### Which biaxial strain in the (001) plane gives SiGe3O8 (Immm) the wanted band gap

I looked for the biaxial strain in the (001) plane at which the band gap of SiGe3O8 (Immm) comes to 2.33 eV, within 0.08 eV, using PBE+D3(BJ) in CP2K 2026.2. We can only run the calculations at -3, -1.5, 0, +1.5 and +3 %.

I started at 0 %, which gives 1.77 eV. The value is too low. With only one run the direction is unknown, so I tried +3 %, which gives 1.01 eV. Wrong direction. The next run is at -1.5 %, on the opposite side, and gives 2.16 eV. Since the last step helped but not enough, the next setting is -3 %, which gives 2.56 eV. The search ends without a setting inside the tolerance. -3 % and -1.5 % are neighbours, and 2.33 eV falls between their results, yet both miss it. -1.5 % comes closest with 2.16 eV. Interpolating linearly between the two gives about -2.1 % for 2.33 eV.